Biaxial strain in the (001) plane required for a target density in BP (zinc blende)

This entry documents a search for the biaxial strain in the (001) plane at which BP (zinc blende) attains a density of 2.91 g/cm³ (tolerance 0.01 g/cm³), using PBE in VASP 6.6.1. Results exist for the settings 0, +0.8, +1.6 and +2.4 % only. Intermediate settings were not computed.

The search begins at 0 %, where the result is 2.95 g/cm³. As stretching a crystal usually lowers its density, and the value obtained so far was too high, the search continued with +1.6 %. The result was 2.88 g/cm³.

From the last two points, a linear estimate puts the target at roughly +0.91 %. The nearest setting is +0.8 %, where the result is 2.92 g/cm³. This is within the tolerance, and the search ends here.